## A target minimum direct gap among crystals that contain titanium

We have 10 crystals that contain titanium and want the one whose minimum direct gap is 3.020 eV, within 0.060 eV. Each candidate gets its own PBEsol calculation in the unnamed plane-wave code, one after another.

To start with, this is the formation energy of each candidate from earlier calculations:

```json
[
  {"candidate": "Ba2ZrTiO6", "structure": "P4mm", "formation energy (eV/atom)": -3.286},
  {"candidate": "BaSrHfTiO6", "structure": "P4_2/mmc", "formation energy (eV/atom)": -3.305},
  {"candidate": "TiGeO4", "structure": "Pmmm", "formation energy (eV/atom)": -2.423},
  {"candidate": "ThTi2O6", "structure": "C2/m", "formation energy (eV/atom)": -3.406},
  {"candidate": "Ti2Pb3O7", "structure": "I4/mmm", "formation energy (eV/atom)": -2.127},
  {"candidate": "SrCaHfTiO6", "structure": "Pmm2", "formation energy (eV/atom)": -3.276},
  {"candidate": "Ba2HfTiO6", "structure": "Amm2", "formation energy (eV/atom)": -3.321},
  {"candidate": "HfTiPb2O6", "structure": "I4mm", "formation energy (eV/atom)": -2.466},
  {"candidate": "Na2TiO3", "structure": "C2/c", "formation energy (eV/atom)": -2.469},
  {"candidate": "Mg2ZrTiO6", "structure": "I4mm", "formation energy (eV/atom)": -2.809}
]
```

So, going by earlier results for crystals that contain titanium, a higher formation energy mostly means a smaller minimum direct gap, and that is how the candidate is chosen.

We start with BaSrHfTiO6, and its minimum direct gap comes out as 2.421 eV.

Since that is too low, ThTi2O6, with a lower formation energy of −3.406 eV/atom, is next. Result: 3.270 eV.

Drawing a straight line through the last two points, the target should sit near a formation energy of −3.376 eV/atom. The closest remaining candidate is Ba2HfTiO6, at −3.321 eV/atom, which gives 3.057 eV.

That matches the target of 3.020 eV, so this is the crystal the search was after.